Out of 12 crystals that contain sulfur, which one has a cohesive energy of 3.662 eV/atom, to within 0.050 eV/atom? I calculated the candidates one by one with r2SCAN in VASP. For the structures themselves, a relaxation with HSE06 was done first, and these calculations start from it.

The table below lists the mean atomic mass of each candidate, which is known in advance.

| candidate | structure | mean atomic mass (u) |
|---|---|---|
| MgCdS2 | P-4m2 | 50.21 |
| CdS | rock salt | 72.23 |
| MgS | zinc blende | 28.18 |
| AlAuS2 | P3m1 | 72.02 |
| GaCdAsS | R3m | 72.28 |
| CaCu2S2 | P-3m1 | 46.26 |
| AgCSN | R3m | 41.49 |
| AlCuS2 | R-3m | 38.66 |
| LiBS2 | I-42d | 20.47 |
| MgGeS3 | R-3 | 38.62 |
| AgGaS2 | P3m1 | 60.43 |
| GaCuS2 | R-3m | 49.35 |

To choose the next candidate, it helps that for crystals that contain sulfur a higher mean atomic mass has mostly gone with a lower cohesive energy in earlier results. Starting with AgGaS2, the calculated cohesive energy is 3.386 eV/atom. Since the result is too low, I moved to a crystal with a lower mean atomic mass, namely MgCdS2 (50.21 u), which gives 3.401 eV/atom. The value is below the target. A crystal with a lower mean atomic mass is needed, so I took AgCSN (mean atomic mass of 41.49 u), and it gives 4.308 eV/atom. Drawing a straight line through the last two points, the target corresponds to a mean atomic mass near 47.70 u. The nearest remaining crystal is CaCu2S2 (46.26 u), which gives 4.255 eV/atom. This is too high. Going to a higher mean atomic mass leads to GaCuS2, at 49.35 u, which gives 3.631 eV/atom. That is within tolerance, so this crystal is the answer to the search.